The task is to find the biaxial strain in the (0001) plane at which Ta2GeSnC2 (P3m1) has an in-plane stress of -1.5 GPa, to within 0.2 GPa. Calculations with MACE-MPA-0, performed in MACE 0.3.16, provide the answer. Runs are available at -1, -0.5, +0.5 and +1 % and at no other settings.

The run at +1 % serves as a starting point and gives 1.7 GPa. It is known that more stretching needs more tensile stress. With the present value too high, the search therefore continues with -0.5 %, and the result is -0.9 GPa. A straight line through the last two runs reaches the target at about -0.85 %. The nearest available setting is -1 %, which gives -1.9 GPa. The settings -1 % and -0.5 % are neighbours, and the target of -1.5 GPa lies between their results, but neither result is within the tolerance. The closer of the two is -1 %, with -1.9 GPa. A straight line between the two results reaches the target at about -0.80 %.